Question: at which share of Fe replaced by Hf does the lattice parameter a of Fe (bcc) reach 2.945 Å, within 0.005 Å? Calculations with SevenNet-l3i5 in SevenNet answer it. Only the settings 0, 3.12, 6.25 and 12.5 % are available for runs.

First run: 0 %, giving 2.843 Å.

An extreme setting was tried first, and its value is too low. The search therefore moves to the remaining side, starting with 3.12 %, which yields 2.844 Å.

The step helped but did not reach the target. A run further on, at 6.25 %, yields 2.871 Å.

The last two runs give a linear estimate of about 14.8 %. At 12.5 %, the nearest available setting, the result is 2.942 Å.

This lies within the tolerance of the target, so no further run is needed. Total: four runs.